Exercise: at which biaxial strain in the (001) plane does the minimum direct gap of Ta3Al3N8 (Pm) reach 2.382 eV, within 0.007 eV? We answer this with calculations using PBEsol in Quantum ESPRESSO 7.5. The allowed settings are -1.5, -0.75, 0, +0.75 and +1.5 %. We cannot run a calculation at any other setting.

First, a run at 0 %. This gives 2.415 eV. Too high. With one point we cannot tell which way to move. So we try -0.75 %. The result is 2.385 eV. This is within the tolerance, so the search ends.